**Search over strain along [0001] under uniaxial stress for a prescribed density of InP (wurtzite)**

Objective: find the strain along [0001] under uniaxial stress at which the density of InP (wurtzite) reaches 4.294 g/cm³ within 0.006 g/cm³. Each run is a revPBE calculation in SIESTA. Runs are available only at the following settings: 0, +1.5, +3 and +4.5 %.

First run: setting 0 %, result 4.416 g/cm³. As stretching a crystal usually lowers its density, a value that is too high indicates on which side to continue. The next run uses +3 % and yields 4.334 g/cm³. Assuming a linear dependence between the last two runs gives +4.5 %. The closest setting available, +4.5 %, yields 4.291 g/cm³. This is within the tolerance, and the search ends.